The density of FeHS2 (Cmcm) should come to 3.851 g/cm³, give or take 0.020 g/cm³. We vary the pressure and compute the density with CHGNet 0.3.0 in the chgnet package. Calculations exist for 0, 3, 6 and 9 GPa and for no other settings.

First run: 0 GPa, giving 3.612 g/cm³. So far the result is too low. We know that pressure raises the density. This points to 3 GPa, which gives 3.750 g/cm³. The linear estimate is about 5.2 GPa. We use 6 GPa, the nearest setting, and obtain 3.860 g/cm³. That matches 3.851 g/cm³ within the tolerance, and the search is done.